The aim is to locate the pressure for which Sr2ZrNbO6 (P4/mmm) has a density of 5.61 g/cm³, accurate to 0.01 g/cm³, and unnamed-code calculations at the PBE level serve this purpose. Because runs can be performed only at 0, 1.5, 3, 4.5 and 6 GPa, the discussion that follows is confined to these settings.

Starting at 0 GPa, one obtains 5.41 g/cm³. The result so far was too low, and since pressure raises the density, the next run used 1.5 GPa, which gave 5.46 g/cm³. On a linear estimate the target lies at about 6.0 GPa, and at 6 GPa, the nearest setting available, one obtains 5.60 g/cm³. This lies within the tolerance, and the search ended there.